Target: a density of 15.82 g/cm³ for Ta2N (P-31m), within 0.02 g/cm³. The setting varied is strain along [1-100] under uniaxial stress, and each run uses r2SCAN in the unnamed code. No settings other than -2.4, -1.2, 0, +1.2 and +2.4 % are available for calculation.

Starting at 0 % gives 15.66 g/cm³.

Because stretching a crystal usually lowers its density, a value that is too low points towards -1.2 %. That setting yields 15.74 g/cm³.

Drawing a straight line through the last two results gives about -2.4 %, so the next run is at -2.4 %, the nearest setting. It gives 15.81 g/cm³.

This meets the target: 15.81 g/cm³ at -2.4 %, after three runs.